The task is to find the biaxial strain in the (0001) plane at which BN (P6_3/mmc) has a band gap of 4.06 eV, allowing a deviation of 0.01 eV. To do so, we perform calculations with r2SCAN+rVV10 in VASP 6.6.1. It should be kept in mind that runs are possible at -0.5, 0, +0.5 and +1 % and at no other settings.

The first run, at +1 %, gives 4.02 eV. With the first run at an end of the range and its result too low, the remaining candidates lie on one side. +0.5 % is run next and gives 4.07 eV. The value agrees with the target of 4.06 eV within the tolerance, which concludes the search after two runs.